## A search among crystals of two elements for a prescribed mean nearest-neighbour distance

The question addressed is which of 14 crystals of two elements reaches a mean nearest-neighbour distance of 2.5965 Å, within 0.0500 Å. The mean nearest-neighbour distance is obtained candidate by candidate from PET-OMat-S calculations in UPET 0.3.1. Known values of the mean atomic mass are listed for each candidate in the table below.

\begin{tabular}{lrr}
\hline
candidate & structure & mean atomic mass (u) \\
\hline
LaB2 & I4/mmm & 53.5 \\
AuO2 & Fd-3m & 76.3 \\
PtIr & P4/mmm & 193.7 \\
SiO2 & Imma & 20.0 \\
Cr3Ge2 & P-6m2 & 60.2 \\
BaSb2 & Pa-3 & 127.0 \\
MgS & rock salt & 28.2 \\
Mg4Ni3 & C2/m & 39.0 \\
La3Al & P6\_3/mmc & 110.9 \\
TmAl3 & Cu3Au type & 62.5 \\
AlCd7 & P4/mmm & 101.7 \\
InBr3 & R-3c & 88.6 \\
NiRu3 & P-6m2 & 90.5 \\
Si3Pb2 & C2/m & 99.7 \\
\hline
\end{tabular}

Since earlier results for crystals of two elements show a larger mean nearest-neighbour distance mostly where the mean atomic mass is higher, the candidates are chosen with this in view.

The first candidate is AuO2, with a calculated mean nearest-neighbour distance of 2.1249 Å. This is too low, so a crystal with a higher mean atomic mass is taken next. The choice is La3Al, with a mean atomic mass of 110.9 u, and it gives 3.3001 Å. A straight line through the last two results puts the target at a mean atomic mass of about 90.2 u. Of the remaining candidates, NiRu3 comes closest, at 90.5 u, and gives 2.5959 Å. Accordingly, this is the crystal sought, and the search is concluded.